Problem: which of 13 crystals of two elements has a band gap of 5.77 eV, within 0.20 eV? The band gap is calculated with PBEsol+D3 in SIESTA, one candidate at a time. The mean atomic mass of each candidate is already known:

```
candidate	structure	mean atomic mass (u)
La2O3	P-3m1	65.2
P2Te3	C2/m	88.9
InN	wurtzite	64.4
MgSe	zinc blende	51.6
Cu2Se	Pn-3m	68.7
Li3Sb	Fm-3m	35.6
SiO2	P6_222	20.0
In2O3	R-3c	55.5
ZnSe	wurtzite	72.2
AlP	wurtzite	29.0
MgO2	Pa-3	18.8
Bi2Te3	R-3m	160.2
CsO	P-62m	74.5
```

Guide for the choice: in earlier results for crystals of two elements, the band gap is mostly smaller where the mean atomic mass is higher.

The search begins with La2O3, which gives 3.80 eV.

Since the value is too low, the search moves to a lower mean atomic mass. The choice is SiO2 (20.0 u), which gives 5.76 eV.

Since this result meets the target within the tolerance, this crystal is the answer.